The maximum atomic spin moment is to be 4.6 μB, within 0.1 μB, for one of 9 films with (11-20) faces. Candidates are calculated singly with LDA, using CP2K 2026.2. The geometries used here come from relaxations with PBEsol.

The candidates and their densities of states near the Fermi level, as found in earlier calculations, are given in the table.

| candidate | crystal structure | film | DOS within 0.2 eV of the Fermi level (states/eV per atom) |
|---|---|---|---|
| ZnCrTe2(11-20) | R-3m | 3.9 Å | 0.416 |
| MnCdSeS(11-20) | R3m | 5.7 Å | 0.349 |
| CoCu2Ag(11-20) | P3m1 | 3.9 Å | 0.668 |
| ZrCrCN(11-20) | P3m1 | 9.1 Å | 0.747 |
| MnCrTe2(11-20) | P-3m1 | 8.2 Å | 0.551 |
| CrMo3C2N2(11-20) | P-3m1 | 4.2 Å | 0.749 |
| MnCoGe(11-20) | P6_3/mmc | 4.0 Å | 0.877 |
| CrSb(11-20) | NiAs type | 5.9 Å | 0.623 |
| Cr2SbTe(11-20) | P-6m2 | 8.0 Å | 0.574 |

Among films with (11-20) faces, a higher density of states near the Fermi level has mostly gone with a smaller maximum atomic spin moment in earlier results, and we use this to choose.

First, MnCoGe(11-20): 3.2 μB. Too low, so CrMo3C2N2(11-20) is tried next, with its lower density of states near the Fermi level of 0.749 states/eV per atom. Result: 0.6 μB. CrMo3C2N2(11-20) does not follow the rule of thumb: its result lies further from the target. Other factors besides the density of states near the Fermi level matter, and we continue. Since the value falls short of the target, we choose a lower density of states near the Fermi level: MnCdSeS(11-20) (0.349 states/eV per atom), which gives 4.6 μB. This crystal therefore meets the requirement, which ends the search.